The aim is a density of 5.285 g/cm³, within 0.300 g/cm³, among 14 crystals of four elements. Each candidate gets its own PBEsol calculation in VASP 6.6.1.

Candidates and their known mean atomic mass:

```
candidate    structure  mean atomic mass (u)
Zr2Hf2VN5         R-3m                  66.0
Al5SbAs2P2         R3m                  46.8
TiNi3Ru3Mo        P4mm                  77.9
MnFe3NiPd           Pm                  64.6
Mg4Te2SeS         Amm2                  57.9
Zr3PbO4F6        Fm-3m                  47.1
CoCuAgMo         F-43m                  81.6
Sr2RuSnO6       P4/mmm                  49.1
Ta3WSi4C8        I-4m2                  58.4
La2MnCrS6        Fm-3m                  57.7
InB2PN2             Cm                  32.6
Mn3Au2PtSb3       P3m1                 124.3
Ca3Hf3Cd2C2      P-4m2                  90.5
MgZn6SnO8           Cm                  41.5
```

Within crystals of four elements, earlier results mostly pair a higher mean atomic mass with a higher density. The selection follows this.

Zr3PbO4F6 is calculated first and gives 6.756 g/cm³. Above target, so the next pick is InB2PN2, whose mean atomic mass, 32.6 u, is lower. Result: 3.609 g/cm³. The two most recent results, joined by a straight line, point to a mean atomic mass of roughly 40.3 u. MgZn6SnO8, with 41.5 u, is the nearest remaining candidate, and its calculation gave 5.489 g/cm³. That matches the target within tolerance, and the search ends with this crystal.